Which biaxial strain in the (0001) plane gives SiC (P6_3mc) the mean nearest-neighbour distance we want

What biaxial strain in the (0001) plane puts the mean nearest-neighbour distance of SiC (P6_3mc) at 1.882 Å? Within 0.001 Å is good enough. We try settings one by one with PET-OMat-S in UPET 0.3.1. We can't pick any setting we like. We can run at -1, -0.5, 0, +0.5 and +1 %, and only there.

We start at 0 %. That gives 1.895 Å. Right now we are too high. Here is the physics: stretching a crystal usually moves its atoms apart. That points to −1 %. The result is 1.880 Å. Now we've bracketed it. The answer is somewhere between −1 % and 0 %. Next run: −0.5 %. Result: 1.887 Å. −1 % and −0.5 % are neighbours. The target of 1.882 Å lies between their results. Neither result is within the tolerance, though. The closest is −1 %, with 1.880 Å. A straight line between the two reaches 1.882 Å at about −0.86 %.